### The biaxial strain in the (001) plane at which Ta3N5 (Cmcm) reaches a target volume per atom

The question was at which biaxial strain in the (001) plane the volume per atom of Ta3N5 (Cmcm) comes to 12.36 Å³, within 0.02 Å³. We answered it with PET-MAD-S 1.6+D3(BJ) calculations in UPET 0.3.1. Runs can be performed at -3, -2, -1 and 0 %, and at no other setting.

The initial run at 0 % resulted in 12.66 Å³.

So far the result is too high. It is known that stretching a crystal usually gives it more volume. The search therefore moves to -2 %. There the value is 12.37 Å³. This meets the tolerance. In total, the search required two runs.